## Setting the volume per atom of CoNi3Pd2 (Amm2) by adjusting the biaxial strain in the (001) plane

This page records a search for the biaxial strain in the (001) plane at which the volume per atom of CoNi3Pd2 (Amm2) comes to 12.155 Å³, with a tolerance of 0.010 Å³. All runs use EAM in LAMMPS. Any answer must be taken from the settings that can actually be run, which are -3.6, -2.4, -1.2 and 0 %.

At 0 %, the first value obtained is 12.428 Å³. The value so far is too high. Since stretching a crystal usually gives it more volume, the next run moves to -1.2 %, which gives 12.348 Å³. On a straight line through the two most recent points, the target would be met at about -4.1 %. The closest available setting, -3.6 %, gives 12.155 Å³. The result lies within the tolerance, which ends the search after three runs.